For AlBN2 (P3m1), I searched for the biaxial strain in the (0001) plane that sets its effective electron mass to 0.954 mₑ, within 0.006 mₑ, using PBEsol in the unnamed plane-wave code. Only the following settings could be computed: -3, -1.5, 0, +1.5 and +3 %.

My first run, at 0 %, gives 0.911 mₑ.
The result is too low, and I do not yet know which way to turn. At +3 %, I get 0.879 mₑ.
The linear estimate from the last two runs is about -4.0 %. The nearest setting I can use is -3 %, which gives 0.994 mₑ.
Drawing a straight line through the last two results, I expect the target near -0.9 %. I ran the closest available setting, -1.5 %, and got 0.950 mₑ.
This falls within the tolerance, and I stopped there.